Tuning the density of Al2CoAg (P4/mmm) by biaxial strain in the (001) plane

The aim here is to find the biaxial strain in the (001) plane at which Al2CoAg (P4/mmm) has a density of 6.79 g/cm³, to within 0.01 g/cm³. The runs were done with PBEsol in VASP. Bear in mind that we can only look at -3.6, -2.4, -1.2 and 0 %, since those are the settings for which runs can be done here.

Starting from 0 %, the first result is 6.73 g/cm³. The value so far is too low. Since stretching a crystal usually lowers its density, the next setting to try is -2.4 %, which gives 6.79 g/cm³. That meets the target within the tolerance, which ends the search after two runs.